## Finding the biaxial strain in the (001) plane at which Zr2HfAl3Ni3 (Amm2) reaches a wanted density

This search targets a density of 7.080 g/cm³ (within 0.010 g/cm³) for Zr2HfAl3Ni3 (Amm2), varying the biaxial strain in the (001) plane. All runs use MACE-MPA-0 in MACE. Runs can be performed at 0, +0.75, +1.5 and +2.25 %, but not at any intermediate setting.

Our first run is at +0.75 % and gives 7.114 g/cm³.

Given that stretching a crystal usually lowers its density, we step from a result that is too high to +1.5 %. There we find 7.059 g/cm³.

The target of 7.080 g/cm³ lies between the results for +0.75 % and +1.5 %, which are neighbouring settings, but neither is within the tolerance. The closest is +1.5 %, with 7.059 g/cm³. A straight line between the two results reaches the target at about +1.21 %.